## Mean nearest-neighbour distance of WP (Pnma) as a function of strain along [100] under uniaxial stress

The mean nearest-neighbour distance of WP (Pnma) was to be brought to 2.480 Å, within 0.001 Å, by choice of the strain along [100] under uniaxial stress. The runs used PBE in the unnamed code. No runs were possible between or beyond the listed settings, which were -1, -0.5, 0, +0.5 and +1 %.

The run at 0 % came first and gave 2.474 Å. The next setting, +1 %, was chosen on the side indicated by the fact that stretching a crystal usually moves its atoms apart, as the value so far was too low. It gave 2.480 Å. This was close enough to 2.480 Å, and the search was closed after two runs.